**Finding a crystal of chosen band gap among crystals that contain gallium**

One candidate at a time, the band gap of 13 crystals that contain gallium is calculated with PBE+D3 in GPAW until one comes to 1.421 eV within 0.040 eV. Structures come from an earlier relaxation with PBE.

The table gives the known mean atomic mass for every candidate.

```
candidate	structure	mean atomic mass (u)
GaAl3As4	Pm	56.3
Al4Ga4Sb5As3	P3m1	76.3
AlGa3In2As6	C2	76.3
GaIn3P4	P-43m	67.3
AlGaIn6P8	P1	64.6
Al2Ga2InAs5	Cm	68.3
GaInAsP	I2_12_12_1	72.6
AlGa6Sb7	Cm	92.7
AlGa2InAs2P2	Pm	61.6
AlGa3Au2P6	Cm	68.0
AlGaS3	C2/m	38.6
GaInSbAs	R3m	95.3
Ga3InN4	Pm	47.5
```

Earlier results suggest that, within crystals that contain gallium, the band gap is mostly smaller where the mean atomic mass is higher. This informs the next choice. Starting with Ga3InN4, the calculated band gap is 0.875 eV. As the value is below the target, AlGaS3 is chosen next for its lower mean atomic mass of 38.6 u. It yields 1.410 eV. The result is close enough to the target, and the search among crystals stops here.